On finding a specified maximum zone-centre phonon frequency without LO shift among crystals that contain silicon

One of 15 crystals that contain silicon is to be identified whose maximum zone-centre phonon frequency without LO shift comes to 701 cm⁻¹, within 30 cm⁻¹. The candidates are calculated in turn with MACE-MPA-0 in MACE.

Known values of the mean atomic mass for the candidates are as follows.

| candidate | mean atomic mass (u) |
|---|---|
| Pt4SiGe (C2/m) | 146.8 |
| HfSi2GeO8 (I-4m2) | 36.3 |
| Li2ZnSiSe2S2 (C2) | 41.2 |
| Y2ZrSiO7 (Cm) | 37.2 |
| LaGdSi4 (I-4m2) | 68.1 |
| WSi2GeO8 (P3) | 36.7 |
| PdPt5Si5Ge (Pm) | 107.9 |
| Ni6IrRuSi8 (Pm) | 54.4 |
| Mg2Cu2SiGeO8 (Imm2) | 28.9 |
| Ta10SiGe5 (Fmm2) | 137.5 |
| Cd2SiSnO6 (R3) | 46.8 |
| Si4SnPbC4 (Imm2) | 48.6 |
| Si9Sn5 (Imm2) | 60.5 |
| SiGeSn2Se8 (Pmmm) | 80.8 |
| NiPtSi (half-Heusler) | 94.0 |

The selection relies on a trend found earlier for crystals that contain silicon: a higher mean atomic mass mostly accompanies a lower maximum zone-centre phonon frequency without LO shift.

The search begins with Ni6IrRuSi8. Its maximum zone-centre phonon frequency without LO shift is 398 cm⁻¹. The result falls short of the target. The next candidate is therefore Mg2Cu2SiGeO8, whose mean atomic mass is lower at 28.9 u. Its result is 759 cm⁻¹. A straight line through the two latest results reaches the target at a mean atomic mass near 33.0 u. With 36.3 u, HfSi2GeO8 is the nearest remaining candidate and gives 1053 cm⁻¹. Against the expected tendency, HfSi2GeO8 lies further from the target than the previous candidate. The mean atomic mass is thus not the only factor, and the search goes on. Since the value is too high, the search moves to a higher mean atomic mass and takes Si4SnPbC4 (48.6 u), which yields 717 cm⁻¹. The crystal sought has thereby been found, after four runs in total.